Our task is to find, among 12 crystals of space group P3m1 that contain nitrogen, a crystal with a band gap of 2.57 eV, within 0.10 eV. Each candidate is calculated in turn with PBE, using FLEUR MaX-R8.1. The starting point for these calculations was a set of structures already relaxed with LDA.

For each candidate the mean atomic mass is already known, as the following table shows.

\begin{tabular}{lr}
\hline
candidate & mean atomic mass (u) \\
\hline
ScAl4GaN6 & 25.55 \\
Sc2InN3 & 41.13 \\
YAl4GaN6 & 29.22 \\
ZrHfMoN3 & 67.95 \\
GaInN2 & 53.14 \\
ScAlInN3 & 38.13 \\
AlGa2N3 & 34.74 \\
Ga2InN3 & 49.38 \\
ZrMoCN & 53.30 \\
HfMoCN & 75.11 \\
Ga5InSbN5 & 54.60 \\
TiMoCN & 42.46 \\
\hline
\end{tabular}

Among crystals of space group P3m1 that contain nitrogen, a higher mean atomic mass has mostly gone together with a smaller band gap in earlier results. We use this trend to decide which candidate to try next.

Beginning with ScAlInN3, we find a band gap of 1.71 eV.

To raise the result, a candidate with a lower mean atomic mass is selected: ScAl4GaN6 (25.55 u), giving 2.76 eV.

If we draw a straight line through the last two results, the target falls at a mean atomic mass of roughly 27.83 u. The closest remaining candidate is YAl4GaN6, at 29.22 u, which yields 2.61 eV.

That falls within the tolerance, so the search ends here with this crystal after three runs.